We search for the biaxial strain in the (100) plane that brings the volume per atom of Cs6ZnSnS6 (Cm) to 36.2 Å³. The tolerance is 0.1 Å³. All runs use PET-MAD-S 1.6 in UPET 0.3.1. The settings available for runs are -2.4, -1.2, 0, +1.2 and +2.4 %, and no others.

First run: at −2.4 %, the value is 35.6 Å³. So far the result is too low. Since stretching a crystal usually gives it more volume, the next run uses 0 %. The result is 36.7 Å³. Drawing a straight line through the last two results gives about −1.1 %. The nearest setting we can use is −1.2 %. There the value is 36.2 Å³. This is close enough to the target of 36.2 Å³. The search is complete.

The table gives each run in the sequence in which it was done.

```json
[
  {"strain (%)": -2.4, "volume per atom (Å³)": 35.6},
  {"strain (%)": 0, "volume per atom (Å³)": 36.7},
  {"strain (%)": -1.2, "volume per atom (Å³)": 36.2}
]
```